Solution: tuning the maximum zone-centre phonon frequency without LO shift of CdPbTeSe (R3m) through the biaxial strain in the (0001) plane

Here I determine the biaxial strain in the (0001) plane at which CdPbTeSe (R3m) reaches a maximum zone-centre phonon frequency without LO shift of 133.3 cm⁻¹, within 0.6 cm⁻¹, by calculation with PET-MAD-S 1.6 in UPET 0.3.1. The settings available to me are 0, +1, +2 and +3 %, and nothing in between.

At 0 % I obtain 135.0 cm⁻¹.

Starting from the extreme setting gave a value that is too high, so I move inward to +1 %. The result is 131.9 cm⁻¹. The results for 0 % and +1 % lie on either side of the target of 133.3 cm⁻¹, and there is no setting between them. Neither is within the tolerance. The closer one is +1 %, with 131.9 cm⁻¹. By linear interpolation the target corresponds to about +0.5 %.